At which share of Si replaced by Ge does the lattice parameter b of Si5SnC6 (Cm) reach 3.285 Å, within 0.006 Å? This is determined by calculations with PET-OMAD-S in UPET. Calculations can be carried out at 0, 20, 60, 80 and 100 % and at no other settings.

The search begins at 80 %, which gives 3.259 Å. Too low, but one run does not show which way to go. At 60 %, 3.233 Å is obtained. The last step went the wrong way, so 100 %, on the other side, is tried next. It gives 3.282 Å. This meets the target of 3.285 Å within the tolerance. No further runs were made.